### Searching films that contain cadmium for a given ionisation energy

This entry searches 15 films that contain cadmium for one with an ionisation energy of 6.050 eV, within 0.070 eV. Each candidate is calculated in turn with PBEsol in Quantum ESPRESSO. From earlier calculations, the candidates have the following values of band gap.

| candidate | crystal structure | film | band gap (eV) |
|---|---|---|---|
| Cd2HgTe2Se(11-20) | P3m1 | 9.0 Å | 1.023 |
| MgZn2CdTe4(010) | Cm | 11.0 Å | 1.719 |
| ZnCd3Se4(010) | Cm | 10.5 Å | 1.454 |
| ZnCdNCl(11-20) | R3m | 3.5 Å | 1.678 |
| Rb2CdCl4(100) | I4/mmm | 7.8 Å | 3.134 |
| SrCd2As2(10-11) | P-3m1 | 6.8 Å | 0.685 |
| Cd4HgTe5(100) | Imm2 | 6.9 Å | 1.312 |
| ZnCd2SeS2(100) | Imm2 | 8.1 Å | 1.721 |
| Mg2ZnCdO4(110) | P4mm | 6.6 Å | 1.325 |
| Zn3CdHgSe5(100) | Imm2 | 6.2 Å | 1.200 |
| Cd2HgF6(100) | Immm | 3.8 Å | 2.429 |
| MgZnCd2S4(11-20) | P3m1 | 6.0 Å | 2.351 |
| Mg2CdO3(010) | Immm | 8.9 Å | 1.827 |
| Ga4CdAs4S(11-20) | R3m | 8.0 Å | 1.214 |
| CdSb(001) | Pbca | 17.1 Å | 0.389 |

In earlier results for films that contain cadmium, the ones with a larger band gap mostly had a higher ionisation energy as well. This serves as a guide for the search. The first crystal calculated is Cd2HgF6(100). Its ionisation energy is 7.784 eV. That is above the target. Next comes Cd2HgTe2Se(11-20), with a smaller band gap of 1.023 eV, and it gives 5.244 eV. Drawing a straight line through the two latest results, the target should lie near a band gap of 1.469 eV. The closest remaining candidate is ZnCd3Se4(010) (1.454 eV), which yields 5.749 eV. A linear estimate based on the last two results gives a band gap of about 1.711 eV. Since MgZn2CdTe4(010) is nearest among those left, at 1.719 eV, it is calculated next and gives 5.330 eV. Against the rule of thumb, MgZn2CdTe4(010) ends up further from the target. Clearly the band gap is not the only thing that matters here, so the search continues. To bring the value up, a crystal with a larger band gap is needed. Mg2CdO3(010), with a band gap of 1.827 eV, gives 5.019 eV. The result for Mg2CdO3(010) moved away from the target, against the rule of thumb, so the band gap is not all that counts. The search goes on. To bring the value up, a crystal with a larger band gap is needed. MgZnCd2S4(11-20), with a band gap of 2.351 eV, gives 6.084 eV. The result falls within the tolerance, so this crystal is the answer and no more candidates need checking.